For YS (rock salt), the share of S replaced by P is sought at which the density of states near the Fermi level comes to 0.30 states/eV per atom, with a tolerance of 0.01 states/eV per atom. Each run is an LDA calculation in GPAW. Calculations are available only at 0, 25, 50 and 75 %.

The first run, at 75 %, gives 0.20 states/eV per atom. A value that is too low at the extreme setting of the range leaves only one direction open. The search continued with 25 % and obtained 0.35 states/eV per atom.

From a linear estimate through the last two points, the target lies at about 42 %. The next run therefore uses 50 % and gives 0.30 states/eV per atom. The value falls within the tolerance, which ends the search after three runs.

The following table summarises every run discussed above, listed in the order of execution.

```
share replaced (%)  DOS within 0.4 eV of the Fermi level (states/eV per atom)
75                                                                       0.20
25                                                                       0.35
50                                                                       0.30
```